This search looked for a density of states near the Fermi level of 2.03 states/eV per atom, within 0.10 states/eV per atom, among 13 crystals that contain terbium. The density of states near the Fermi level was computed candidate by candidate with PBEsol in VASP 6.6.1.

The volume per atom of each candidate was known from earlier calculations and is listed below.

```
candidate              volume per atom (Å³)
TbGaAg2 (Heusler)                     19.13
TbZn2In (Heusler)                     19.27
TbBi (rock salt)                      31.01
TbCo2Ni3 (Cmmm)                       12.94
TbLuTe2 (R-3m)                        27.60
LiTbPb (half-Heusler)                 24.17
TbNi2B2C (I4/mmm)                     10.51
TbZn2Ga (Heusler)                     17.60
TbS (rock salt)                       20.48
TbTe2 (P4/nmm)                        28.19
TbSnAs (P-6m2)                        24.42
TbZn2Al (Heusler)                     17.64
TbTe (rock salt)                      29.05
```

Among crystals that contain terbium, a larger volume per atom had mostly gone with a higher density of states near the Fermi level in earlier results. The search used this as a guide, within crystals that contain terbium only. The first calculation, for TbLuTe2, returned 2.16 states/eV per atom. Too high. A smaller volume per atom was sought, and TbSnAs, at 24.42 Å³, gave 3.00 states/eV per atom. The result for TbSnAs moved away from the target, against the rule of thumb, so the volume per atom was not all that counted. The search continued. Since the value exceeded the target, TbGaAg2 was chosen for its smaller volume per atom of 19.13 Å³. Its result was 1.98 states/eV per atom. This crystal met the target, so the search stopped here.